The aim is to find the pressure at which the mean nearest-neighbour distance of TiNb4C2N3 (R-3m) reaches 2.187 Å, within 0.001 Å. This is determined from PBE calculations in Quantum ESPRESSO 7.5. Only the following settings can be computed: 0, 2.5, 5 and 7.5 GPa.

At 0 GPa, the first calculation gives 2.199 Å. The last result is too high. Given that pressure usually brings the atoms closer together, the search moves to 2.5 GPa. This setting yields 2.193 Å. Fitting a straight line to the last two results puts the target near 5.0 GPa. The run is made at 5 GPa, the nearest available setting, giving 2.187 Å. The result lies close enough to the target of 2.187 Å, so no further run is needed.